### Searching among crystals that contain magnesium for a target effective hole mass

The question in this section is which of 12 crystals that contain magnesium has an effective hole mass of 0.597 mₑ, to within 0.040 mₑ. The effective hole mass was calculated one candidate at a time with PBEsol in Quantum ESPRESSO.

The band gap of each candidate is already known from earlier calculations and is listed in the table below.

```
candidate	structure	band gap (eV)
MgMnCd2S4	Pm	0.9
MgAlGaO4	R3m	3.0
MgSc4ZnSe8	F-43m	0.4
LiMg4B3N6	Im-3m	1.3
MgCd2Te3	Imm2	1.2
BaCaMg4As4	P2/m	1.0
MgZnSe2	Pmc2_1	1.8
Mg6ZnO7	R-3m	3.5
Mg3PbSe4	P-43m	1.3
Mg3ZnO4	R-3m	3.3
Mg2GaAgSe4	I-42m	1.3
MgZn2O3	I-4m2	1.4
```

The choice of candidates was guided by earlier results for crystals that contain magnesium, in which a larger band gap is mostly accompanied by a larger effective hole mass.

For the first candidate, BaCaMg4As4, the effective hole mass is 0.252 mₑ.

The result falls short of the target, so MgZnSe2 was chosen for its larger band gap (1.8 eV). It gives 0.377 mₑ.

A linear estimate based on the last two results suggests a band gap of about 3.2 eV. Of the remaining crystals, Mg3ZnO4 (3.3 eV) lies nearest to this, and its result is 1.100 mₑ.

As this is too high, a crystal with a smaller band gap was needed, and MgAlGaO4, at 3.0 eV, gives 1.024 mₑ.

The search therefore ended without a match. On the basis of the results so far and the rule guiding the search, the crystal being sought should have a band gap between 1.8 eV and 3.0 eV, yet none of the untried candidates falls within that range. The closest result was that of MgZnSe2, at 0.377 mₑ.